Which of the 9 films that contain tin has a work function of 4.310 eV, to within 0.030 eV? The work function is calculated for one candidate at a time with PBEsol in Quantum ESPRESSO.

Each candidate's mean nearest-neighbour distance has already been calculated. The values are summarised in the table below.

\begin{tabular}{lrrr}
\hline
candidate & crystal structure & film & mean nearest-neighbour distance (Å) \\
\hline
CuAgAuSn(11-20) & P3m1 & 4.2 Å & 2.562 \\
SnAs(001) & rock salt & 14.3 Å & 2.779 \\
ZnCo2Sn(110) & P4/mmm & 8.6 Å & 2.499 \\
Ti9InSn2(0001) & – & 7 Å, Sn at the surface & 2.842 \\
Sn2SeS(11-20) & R-3m & 6.2 Å & 2.791 \\
Cu2Ag2SnSb(001) & – & 13 Å, Sb at the surface & 2.689 \\
Cu2SnS3(010) & Cc & 5.7 Å & 2.269 \\
Sn3Se2S(10-10) & P-3m1 & 3.6 Å & 2.646 \\
Ni2AuSn(110) & Heusler & 6.5 Å & 2.594 \\
\hline
\end{tabular}

For films that contain tin, earlier calculations indicate that a smaller work function mostly accompanies a larger mean nearest-neighbour distance. The candidates are ranked accordingly.

The calculation for Cu2SnS3(010), the first candidate, yields a work function of 5.029 eV. Too high. The next choice is Cu2Ag2SnSb(001), whose mean nearest-neighbour distance of 2.689 Å is larger, and it yields 4.735 eV. Since the value is too high, Ti9InSn2(0001) is tried next because of its larger mean nearest-neighbour distance of 2.842 Å. Its result is 4.300 eV. At 4.300 eV, the value for Ti9InSn2(0001) is within tolerance, completing the search after three runs.